### The biaxial strain in the (001) plane at which Ti3WSi4 (Pmm2) attains a prescribed strain normal to the plane

For Ti3WSi4 (Pmm2), the biaxial strain in the (001) plane is to be found at which the strain normal to the plane equals 0.5 % within 0.1 %. To this end, a series of calculations is performed in VASP 6.6.1 with PBE. Runs were possible at -1, -0.5, +0.5 and +1 % only, and the discussion below is confined to these settings.

At +0.5 %, the initial calculation yields a value of -0.5 %. At -0.5 %, the calculation gives 0.5 %. This setting was selected because the preceding value was too low and because a crystal that is stretched in a plane usually gets thinner across it. This is sufficiently close to the target value of 0.5 %, and the search ends here.